# Selecting among crystals that contain gold a crystal with a prescribed net spin moment per atom

Among 9 crystals that contain gold, one is sought whose net spin moment per atom equals 0.777 μB within 0.040 μB. The candidates are calculated one after the other with LAK in VASP 6.6.1. The geometries used here come from a relaxation carried out beforehand with PBE. Earlier calculations give the following values of density of states near the Fermi level for the candidates.

| candidate | structure | DOS within 0.2 eV of the Fermi level (states/eV per atom) |
|---|---|---|
| FeNiAu2 | P4/mmm | 0.9 |
| Mn4Zn3Au | P4/mmm | 0.4 |
| Ni3Au | Cu3Au type | 1.2 |
| Mn2NiAuBi2 | R3m | 0.2 |
| NiAu | WC type | 1.5 |
| Mn2NiAuPb2 | R3m | 0.4 |
| Cs2MnAuCl6 | P-3m1 | 0.4 |
| Mn2NiAuSb2 | R3m | 0.2 |
| Mn2NiAuAs2 | R3m | 0.2 |

The choice is guided by earlier results for crystals that contain gold: where the density of states near the Fermi level is higher, the net spin moment per atom mostly takes a smaller value.

Starting with Mn2NiAuAs2, the calculated net spin moment per atom is 1.509 μB. Since the value is too high, a candidate with a higher density of states near the Fermi level is chosen, namely Ni3Au (1.2 states/eV per atom). The calculation gives 0.602 μB. The last two results suggest, by a linear estimate, a density of states near the Fermi level of about 1.0 states/eV per atom. FeNiAu2 is closest among those left, at 0.9 states/eV per atom. It yields 1.015 μB. The search therefore ends without a match. On the evidence of the results so far and the rule that guided the search, the wanted crystal should have a density of states near the Fermi level between 0.9 states/eV per atom and 1.2 states/eV per atom, yet none of the untried candidates falls within that interval. The closest value obtained was that of Ni3Au, at 0.602 μB.